## Searching crystals that contain sulfur for a target minimum direct gap

Calculations with optB86b-vdW in VASP 6.6.1 are run on one candidate at a time to find which of 10 crystals that contain sulfur has a minimum direct gap of 3.48 eV, within 0.10 eV. For each candidate, the formation energy is already available from earlier calculations and is collected in the table that follows.

| candidate | structure | formation energy (eV/atom) |
|---|---|---|
| BeS | NiAs type | -0.749 |
| BeS | P-3m1 | -1.109 |
| CdS | wurtzite | -0.702 |
| MgS | wurtzite | -1.585 |
| Zn3GeTeSe2S | Pm | -0.473 |
| WMoS4 | P-3m1 | -1.022 |
| WMoSe2S2 | P-6m2 | -0.793 |
| WMoTe2S2 | P3m1 | -0.513 |
| Ga4Te2SeS | P3m1 | -0.441 |
| MgZn3TeSe2S | Pm | -0.743 |

Earlier results for crystals that contain sulfur show that those with a higher formation energy mostly have a smaller minimum direct gap, and this guided the choice of candidates.

1. The first candidate is WMoTe2S2, which gives 1.26 eV.
2. Since the value lies below the target, the search moves to a lower formation energy and takes WMoS4 (-1.022 eV/atom), which yields 1.50 eV.
3. That result is too low, so the next candidate is a crystal with a lower formation energy: MgS, whose formation energy is -1.585 eV/atom. It gives 3.45 eV.

This crystal is therefore the one the search was looking for, found after three runs.